Which of 8 crystals that contain phosphorus has an effective hole mass of 0.92 mₑ, within 0.03 mₑ? The effective hole mass is calculated for one candidate at a time with r2SCAN+rVV10 in VASP. Structural relaxation was not part of these runs. It had been done before, with r2SCAN+D3(BJ).

For each candidate, the table lists the band gap obtained in earlier calculations.

| candidate | structure | band gap (eV) |
|---|---|---|
| Ge3As2P | C2/m | 0.647 |
| NaSbP2Se6 | C2 | 1.408 |
| SbPO4 | P2_1/m | 4.546 |
| CuSbP2Se6 | C2 | 1.052 |
| GaB3PN3 | P3m1 | 0.666 |
| AuSbP2Se6 | C2 | 1.240 |
| AlB3PN3 | P3m1 | 0.893 |
| Al4B4PN7 | Pmm2 | 1.815 |

Earlier results for crystals that contain phosphorus show that those with a larger band gap mostly have a larger effective hole mass. This guides the choice of the next candidate.

Starting with AlB3PN3, the calculated effective hole mass is 0.25 mₑ. Because the last result falls short of the target, SbPO4 is taken next for its larger band gap of 4.546 eV. Its result is 0.92 mₑ. This value satisfies the tolerance, and the search among the crystals stops with this one.